Which of these 12 crystals of four elements has a band gap of 3.458 eV, within 0.100 eV? We calculate the band gap for one candidate at a time, using PBE+D2 in ABINIT 10.8.3. Before these calculations, the crystal structures had been relaxed with a different method, PBEsol.

Before we start, the table shows the known mean atomic mass of every candidate.

```
candidate            mean atomic mass (u)
Ga2TeSeS (Cc)                       75.62
Al2GaInO6 (R3)                      33.45
Al2Ga3As3P2 (Cm)                    54.98
AlBSbP (I2_12_12_1)                 47.63
Mg3CdI2N2 (Cmm2)                    58.39
Al2In3As3P2 (Cm)                    68.51
YAl2InO6 (R3)                       35.37
YGa2InO6 (R3)                       43.92
MgZn3Si4N8 (P1)                     27.80
Mg3ZnSi4N8 (P1)                     22.67
MgZnSi2N4 (Pc)                      25.24
SrLi2Nb2O7 (I4/mmm)                 33.28
```

Earlier results for crystals of four elements show that those with a higher mean atomic mass mostly have a smaller band gap. We use this to guide our choice.

We begin with Al2In3As3P2, and the result is 0.528 eV. That is too low, so next we try a crystal with a lower mean atomic mass: SrLi2Nb2O7, whose mean atomic mass is 33.28 u. It gives 1.633 eV. The value is below the target. We move to a lower mean atomic mass and pick Mg3ZnSi4N8, with 22.67 u, which gives 3.784 eV. The linear estimate from the last two results is a mean atomic mass of about 24.28 u. Among those left, MgZnSi2N4 is nearest at 25.24 u, and its result is 3.575 eV. To bring the value down, we go to a crystal with a higher mean atomic mass: MgZn3Si4N8, at 27.80 u. This gives 3.504 eV. This crystal meets the target of 3.458 eV, so no more candidates need to be checked. In total the search took five runs.